### How to screen films that contain magnesium for a target band gap

Using LDA in VASP, we will calculate the band gap of 9 films that contain magnesium one by one until we find one at 2.394 eV, allowing a deviation of 0.100 eV. From earlier calculations we already know the mean nearest-neighbour distance of each candidate. The table lists them.

| candidate | crystal structure | film | mean nearest-neighbour distance (Å) |
|---|---|---|---|
| SrMgScCd(110) | – | 8 Å, Sr at the surface | 3.010 |
| Mg3In3Sn2(0001) | – | 10 Å, In at the surface | 3.049 |
| SrCa2Mg3Sc3Cd3(110) | – | 8 Å, Ca at the surface | 2.986 |
| MgZn2CdO4(11-20) | P3m1 | 6.5 Å | 1.918 |
| MgZn2TeS2(010) | – | 12 Å, Te at the surface | 2.342 |
| MgO(001) | rock salt | 10.4 Å | 2.075 |
| Mg2SeO(001) | – | 8 Å, Se at the surface | 2.348 |
| LuMg6Sc(111) | – | 10 Å, Sc at the surface | 3.059 |
| MgZn2S3(010) | Cm | 11.5 Å | 2.289 |

Among films that contain magnesium, those with a larger mean nearest-neighbour distance have mostly shown a smaller band gap in earlier results. That rule guides the choice here.

First on the list is SrCa2Mg3Sc3Cd3(110), which gives a band gap of 0.000 eV.

That falls short, so the next candidate is MgZn2S3(010), with a smaller mean nearest-neighbour distance of 2.289 Å. Its result is 2.547 eV.

A straight line through the last two results puts the target at a mean nearest-neighbour distance of about 2.331 Å. Among the crystals left, MgZn2TeS2(010) comes nearest (2.342 Å), and it gives 1.098 eV.

So far the search has not found a match. From the results and the rule that guided the search, the crystal we want should have a mean nearest-neighbour distance between 2.289 Å and 2.342 Å, yet none of the remaining candidates falls in that range. The closest result came from MgZn2S3(010), with 2.547 eV.